**Biaxial strain in the (001) plane as a handle on the density of WMo3Te8 (Pm)**

At which biaxial strain in the (001) plane does the density of WMo3Te8 (Pm) come to 8.452 g/cm³, within 0.020 g/cm³? Calculations with PBE+D3(BJ) in VASP answer this. The settings that can be run are -2, -1, 0, +1 and +2 %, and nothing in between.

We start at 0 % and obtain 8.482 g/cm³.
So far the result is too high, and it is known that stretching a crystal usually lowers its density. The search therefore continues with +1 % and obtains 8.402 g/cm³.
The search ends without a match. The settings 0 % and +1 % are next to each other among those available, and 8.452 g/cm³ falls between their results, but neither result is within the tolerance. The nearest is 0 % at 8.482 g/cm³, and a linear interpolation puts the target at roughly +0.4 %.